### MgSn5O6 (P4mm): finding the biaxial strain in the (001) plane that gives the wanted effective hole mass

I looked for the biaxial strain in the (001) plane that gives MgSn5O6 (P4mm) an effective hole mass of 1.489 mₑ, allowing 0.020 mₑ either way. The calculations use PBE+D3(BJ) in SIESTA. The geometries come from an earlier relaxation with r2SCAN+D3(BJ). The available runs cover -0.8, 0, +0.8 and +1.6 % and nothing in between.

I start at −0.8 % and get 1.313 mₑ. My first run used a setting at one end of the available range, and the value came out too low. That left only the settings on one side. I ran 0 % next, and it gave 1.436 mₑ. I go further in the same direction, to +0.8 %, and obtain 1.489 mₑ. That is close enough, so no further runs were needed.